### Tuning the lattice parameter c of GaAg2BS4 (I-4) by share of S replaced by Se

Using the unnamed code with r2SCAN+D3(BJ), we change the share of S replaced by Se for GaAg2BS4 (I-4) until its lattice parameter c lies within 0.02 Å of 9.78 Å. No setting other than 0, 25, 50, 75 and 100 % can be run.

A first calculation at 100 % yields 10.07 Å. The first run used an end setting of the range and its result was too high, so only settings on one side remain. The next is 50 %, which gives 9.74 Å. The next run, at 75 %, lies inside the bracket formed by 50 % and 100 %, which contains the target. It gives 9.83 Å. Between the neighbouring settings 50 % and 75 % the result passes 9.78 Å, yet both miss the tolerance. The nearer is 50 % at 9.74 Å, and interpolating between them gives roughly 61 %.

Below are the runs described above, in order of execution.

| share replaced (%) | c (Å) |
|---|---|
| 100 | 10.07 |
| 50 | 9.74 |
| 75 | 9.83 |